I wanted to find which of 9 crystals of space group R-3 has a band gap of 1.6 eV, within 0.1 eV, calculating the band gap for one candidate at a time with rSCAN in VASP 6.6.1.

For each candidate, the formation energy from earlier calculations is as follows.

```
candidate,formation energy (eV/atom)
La2ScAlO6,-3.7785
LiBiO3,-1.3463
Y2ScAlO6,-3.7532
Li2MgC2O6,-2.1422
La2SnPbO6,-2.6450
SnPbBi2O6,-1.4104
Ti2SnPbO6,-2.3355
MgAg2C2O6,-1.4897
Sc2SnPbO6,-2.6288
```

Earlier results for crystals of space group R-3 show that those with a higher formation energy mostly have a smaller band gap. I use this to guide the choice.

Starting candidate: Li2MgC2O6, result 5.2 eV. To bring the value down, I picked LiBiO3, with a higher formation energy (-1.3463 eV/atom), and got 1.6 eV. With this result inside the tolerance, I have found the crystal, after two runs.